Pressure as a control on the density of W4MoC5 (Cm)

The aim here is to find the pressure at which W4MoC5 (Cm) attains a density of 14.519 g/cm³, to within 0.030 g/cm³. The density is computed with r2SCAN in VASP. Calculations are available only at the following settings: 0, 5, 10 and 20 GPa.

We begin at 0 GPa, where the calculation yields 14.169 g/cm³. The current value is too low, and the physics offers a clear guide here: pressure raises the density. Following this, the search turns to 10 GPa, where the value is 14.516 g/cm³. The target is reached at 10 GPa, where the value is 14.516 g/cm³.